The band gap of Zn5Se2S3 (R3m) should reach 1.840 eV, within 0.010 eV. The pressure needed for this is found by PBEsol+D3(BJ) calculations in SIESTA. Calculations are available only at 0, 1, 2 and 3 GPa.

We start at 3 GPa and obtain 1.974 eV. With the value of the first run too high at the extreme setting, the search can proceed in one direction only. It continues with 2 GPa, giving 1.925 eV. A straight line through the two latest results meets the target near 0.3 GPa, so 0 GPa is run next. It gives 1.822 eV. The results at 0 GPa and 2 GPa bracket the target. A run at 1 GPa, between them, gives 1.873 eV. With the target of 1.840 eV falling between the results for the neighbouring settings 0 GPa and 1 GPa, and neither within tolerance, the search ends without a match. The best available setting is 0 GPa, giving 1.822 eV. The target would be reached at about 0.4 GPa on a straight line between the two.